To find which of 13 crystals of space group C2/m reaches a maximum zone-centre phonon frequency without LO shift of 773 cm⁻¹ (within 30 cm⁻¹), I calculated candidates one after the other using PBEsol in CP2K. For each candidate, the volume per atom is known from previous calculations:

| candidate | volume per atom (Å³) |
|---|---|
| Nb2Se5 | 31.091 |
| TiRuSb2O6 | 12.373 |
| Ta2S5 | 29.164 |
| CdPd2Pt | 15.757 |
| ZrGeO4 | 13.210 |
| Sn2SO5 | 15.214 |
| WAs2 | 17.011 |
| Sr2SO5 | 15.555 |
| Ge6Te2Se3S | 23.308 |
| Nb2S5 | 26.559 |
| AlWSe4 | 21.106 |
| InAg | 20.469 |
| HfNbIr2O8 | 11.283 |

To choose, I relied on what earlier results show for crystals of space group C2/m: where the volume per atom is larger, the maximum zone-centre phonon frequency without LO shift is mostly lower. Starting with Nb2S5, I got a maximum zone-centre phonon frequency without LO shift of 524 cm⁻¹. The value was below the target. Going to a smaller volume per atom meant AlWSe4, at 21.106 Å³, which gave 339 cm⁻¹. With AlWSe4, the value went the wrong way despite the rule of thumb. The volume per atom evidently isn't the whole story. To bring the value up, I chose TiRuSb2O6, with a smaller volume per atom of 12.373 Å³, and it gave 712 cm⁻¹. To bring the value up, I chose HfNbIr2O8, with a smaller volume per atom of 11.283 Å³, and it gave 757 cm⁻¹. That puts it within the tolerance, so I stopped the search with this crystal.